Screening films that contain aluminium for a target electron affinity

This section searches 10 films that contain aluminium for one with an electron affinity of 4.5 eV, within 0.1 eV, calculating one candidate at a time with PBEsol in VASP.

The table below lists the band gap of each candidate, taken from earlier calculations.

| candidate | crystal structure | film | band gap (eV) |
|---|---|---|---|
| Li3Al2GaO6(100) | C2/m | 13.0 Å | 2.46 |
| AlBPN(11-20) | P3m1 | 4.7 Å | 1.38 |
| AlIn2N3(100) | Cmc2_1 | 5.1 Å | 0.39 |
| AlGa5N6(10-10) | P31m | 9.5 Å | 2.05 |
| Al3SbAs2(100) | Imm2 | 4.1 Å | 1.70 |
| AlAgO2(10-10) | P6_3/mmc | 5.0 Å | 1.22 |
| Al3In2AsP4(100) | Imm2 | 4.0 Å | 2.00 |
| Al6SbAs3P2(010) | Cm | 12.1 Å | 0.65 |
| AlGaPN(11-20) | R3m | 6.9 Å | 0.64 |
| YScAlN3(11-20) | P3m1 | 9.5 Å | 0.90 |

Guiding the choice is a trend seen in earlier results for films that contain aluminium: a larger band gap mostly goes with a smaller electron affinity.

Starting with AlBPN(11-20), the calculation gives 4.0 eV. For Al6SbAs3P2(010), chosen for its smaller band gap of 0.65 eV after a result that was too low, the calculation gives 4.5 eV. This is the crystal that was looked for, and the search ends here.